**Searching point defects in crystals that contain magnesium for a given maximum gap near the Fermi level**

This part of the data set asks which of 10 point defects in crystals that contain magnesium has a maximum gap near the Fermi level of 0.550 eV, within 0.050 eV. The maximum gap near the Fermi level is calculated for one candidate at a time with PBEsol in GPAW 26.7.0. The table below lists the distance to the site's neighbours of each candidate, taken from earlier calculations.

<table>
<tr><th>candidate</th><th>crystal structure</th><th>defect</th><th>mean distance to neighbours (Å)</th></tr>
<tr><td>MgCdS2</td><td>P3m1</td><td>In-doped, cell of 36 atoms</td><td>2.562</td></tr>
<tr><td>MgSc2Se4</td><td>I4_1/amd</td><td>P-doped, cell of 28 atoms</td><td>2.564</td></tr>
<tr><td>MgAl2H8</td><td>–</td><td>Cd-doped, sheet, cell of 44 atoms</td><td>1.787</td></tr>
<tr><td>MgCdTeS</td><td>R3m</td><td>Ga-doped, cell of 28 atoms</td><td>2.515</td></tr>
<tr><td>Mg2SiSnN4</td><td>I-4</td><td>25% In, +3% biaxial strain in the (001) plane</td><td>2.252</td></tr>
<tr><td>MgZnCd2Te4</td><td>I-4</td><td>25% Bi</td><td>2.799</td></tr>
<tr><td>Mg2TiSiO6</td><td>R3</td><td>Bi-doped, cell of 40 atoms</td><td>2.180</td></tr>
<tr><td>MgZn2CdSe4</td><td>Pm</td><td>25% Ga</td><td>2.576</td></tr>
<tr><td>Mg4TiN4</td><td>P-43m</td><td>25% C</td><td>2.225</td></tr>
<tr><td>MgZn2CdS4</td><td>Amm2</td><td>In-doped, cell of 32 atoms</td><td>2.602</td></tr>
</table>

Within point defects in crystals that contain magnesium, previous results show an opposite trend between the two properties: as the distance to the site's neighbours increases, the maximum gap near the Fermi level mostly decreases. The next candidate is chosen with this in mind.

For the first candidate, Bi-doped Mg2TiSiO6, the calculation gives 1.556 eV. The last result is too high, so a crystal with a larger distance to the site's neighbours is next: In-doped MgZn2CdS4, whose distance to the site's neighbours is 2.602 Å. It gives 1.504 eV. To bring the result down, the search picks a crystal with a larger distance to the site's neighbours: MgZnCd2Te4 with 25% Bi (2.799 Å). It gives 0.547 eV. With this result the search is complete. It took three runs in total.